### Adjusting the biaxial strain in the (001) plane to set the Fermi velocity of AlFe (CsCl type)

In this section, the biaxial strain in the (001) plane was sought at which the Fermi velocity of AlFe (CsCl type) reached 2.960 ×10⁵ m/s to within 0.007 ×10⁵ m/s. The runs were made with PBE in VASP. Calculations could be performed at -0.8, 0, +0.8 and +1.6 %, and at these settings alone.

The value obtained in the first run, at -0.8 %, was 3.090 ×10⁵ m/s. The first run used the extreme setting at one end of the available range, and its value was already too high. Only settings on one side of it could therefore bring the value down, and the next run used 0 %, which gave 3.084 ×10⁵ m/s.

The previous step had fallen short of the target while going in the right direction, so +0.8 % was taken next. It gave 3.028 ×10⁵ m/s. A straight line through the two most recent runs met the target at roughly +1.77 %. Since +1.6 % was the nearest available setting, it was taken next. It gave 2.955 ×10⁵ m/s. With this value inside the tolerance, the search was complete after four runs.